# Finding the strain along [110] under uniaxial stress that gives CaC2 (I4/mmm) a set band gap

Task: find the strain along [110] under uniaxial stress at which CaC2 (I4/mmm) has a band gap of 1.13 eV ± 0.01 eV, using PBEsol in Quantum ESPRESSO. Runs can be done only at -3, -1.5, 0, +1.5 and +3 %.

Starting point: 0 %, giving 1.02 eV. The result is below the target, and the direction to move is not yet known. A run at −3 % gives 0.88 eV.

A linear estimate based on the last two runs gives about +2.4 %. The closest setting available is +3 %, with 1.13 eV. That meets the target 1.13 eV within the tolerance. Search complete after three runs.